## Tuning the minimum direct gap of BaS (rock salt) by pressure

Target: a minimum direct gap of 3.432 eV for BaS (rock salt), within 0.020 eV. I vary the pressure and calculate with G0W0@PBE, using VASP 6.6.1. All structures had been relaxed with PBEsol first. The available settings are 0, 1.5, 3 and 6 GPa, and nothing in between.

The first run, at 6 GPa, gives 3.158 eV. Since the first run sat at an extreme setting and gave too low a value, only one direction is left to search. The next run used 1.5 GPa. It gave 3.435 eV. This is close enough to 3.432 eV. The search ends after two runs.